At which strain along [111] under uniaxial stress does Mg2Si (antifluorite) reach a volume per atom of 22.106 Å³, within 0.020 Å³? RPBE calculations in VASP 6.6.1 answer this. Runs are possible only at 0, +1, +2 and +3 %.

First, at +3 %, the result is 22.392 Å³. The value is too high. Since stretching a crystal usually gives it more volume, the next setting is +1 %, which gives 22.099 Å³.

This is within the tolerance of the target, so the search ends. Exactly 22.106 Å³ would need about +1.05 %, by interpolation between runs.